Which of 8 crystals that contain sodium has a band gap of 2.38 eV, within 0.10 eV? Runs with revPBE in Elk test one candidate at a time. The structures used here come from a relaxation with PBE. That step came first. The candidates, with their known mean atomic mass:

```
candidate   structure  mean atomic mass (u)
KNa2PS4         I-42m                  30.5
NaBiSe2        P4/mmm                  97.5
NaBiS2         P4/mmm                  74.0
NaBiTe2        P4/mmm                 121.8
Na2Ca2SbAs       Pmm2                  53.8
CsNaTa2O6      P4/mmm                  61.4
KNaTa2O6       P4/mmm                  52.0
NaLaSO         P4/nmm                  52.5
```

Among crystals that contain sodium, a higher mean atomic mass mostly goes with a smaller band gap, according to earlier results. We use this to choose the next candidate.

Start with NaBiS2. The run gives 0.00 eV.

The result is too low. Next is a crystal with a lower mean atomic mass: KNa2PS4, with 30.5 u. It gives 2.73 eV.

The last result is too high, so the search moves to a higher mean atomic mass. KNaTa2O6 (52.0 u) gives 2.27 eV.

Search ended. Based on the results so far and the search rule, the wanted crystal should have a mean atomic mass between 30.5 u and 52.0 u. No untried candidate lies in this range. The closest result was that of KNaTa2O6, with 2.27 eV.